For Ga3BP2N2 (P3m1), the pressure is sought at which the change in volume per atom equals -8.19 % within a tolerance of 0.30 %. The calculations use r2SCAN in the unnamed code. At settings other than 3, 6, 9 and 12 GPa, no runs could be done.

Starting at 9 GPa, one obtains -6.42 %. This value is too high. Since a single run does not indicate in which direction to proceed, a second run is made at 12 GPa. It gives -8.18 %. This lies within the tolerance, and the search ends after two runs.